Tuning the mean nearest-neighbour distance of HfTiAg (I4mm) by biaxial strain in the (100) plane

For HfTiAg (I4mm), we want the biaxial strain in the (100) plane at which its mean nearest-neighbour distance equals 2.8606 Å within 0.0010 Å. Runs with PBEsol in VASP 6.6.1 settle this. Calculations were possible only at -1, -0.5, 0, +0.5 and +1 %.

We start at 0 %, which gives 2.8463 Å. The value so far is too low. Since stretching a crystal usually moves its atoms apart, the next setting should lie on the side that corrects this, so we try +0.5 %, which gives 2.8534 Å. The straight line through the last two points meets the target at roughly +1.01 %. At +1 %, the closest available setting, the result is 2.8607 Å. With this result inside the tolerance, we can stop the search.